Selecting from crystals with the wurtzite structure by band gap

The aim was to find, among 11 crystals with the wurtzite structure, a crystal with a band gap of 1.24 eV within 0.20 eV. Calculations used HSE06 in PySCF, one candidate after another. The structures used here had been relaxed with PBEsol. The mean atomic mass of each candidate is known and given in the table.

| candidate | mean atomic mass (u) |
|---|---|
| AlAs | 51 |
| CuI | 95 |
| LiCl | 21 |
| BAs | 43 |
| HgTe | 164 |
| ZnTe | 96 |
| GaSb | 96 |
| SnC | 65 |
| CuH | 32 |
| LiI | 67 |
| SnS | 75 |

Among crystals with the wurtzite structure, a higher mean atomic mass mostly goes with a smaller band gap, according to earlier results. This trend guided the search. LiI was calculated first. It gives 5.15 eV. The result exceeds the target. HgTe, with its higher mean atomic mass of 164 u, gives 0.00 eV. To raise the result, we chose GaSb, whose mean atomic mass is lower (96 u). This gives 0.63 eV. The result falls short of the target. SnS, with its lower mean atomic mass of 75 u, gives 1.23 eV. Its value matches 1.24 eV within the tolerance, so this crystal is the one we looked for.